The question is at which pressure the maximum atomic spin moment of VMnAsP (P3m1) reaches 1.76 μB, within 0.01 μB. It is answered by PBEsol calculations in GPAW 26.7.0. No settings other than 0, 1.5, 3, 4.5 and 6 GPa are accessible for the runs.

A starting run at 0 GPa yields 1.82 μB.

Too high a value was returned by the first run, made at an extreme setting. This left settings on a single side, of which 1.5 GPa was taken next. It gave 1.76 μB.

The result lies close enough to the target, and no further runs are needed. In total, two runs were made.